# Finding the thickness of a hydrogen-capped film with (110) faces that gives SiC (zinc blende) the right ionisation energy

The aim here is to find the thickness of a hydrogen-capped film with (110) faces at which the ionisation energy of SiC (zinc blende) reaches 5.081 eV, within 0.004 eV. Calculations with PBE in SIESTA provide the answer. Because runs can only be performed at 6.2, 9.3, 12.3 and 15.4 Å, the question comes down to choosing among these settings.

A first calculation at 15.4 Å yields 5.071 eV.
The search began at the edge of the range, where the result turned out too low. That narrowed the options to settings on one side only, and the following run, with 9.3 Å, gives 5.104 eV.
Since the results at 9.3 Å and 15.4 Å bracket the target, the search moves to 12.3 Å, in between them, and obtains 5.081 eV.
This is within the tolerance of the target value, so no further runs are needed.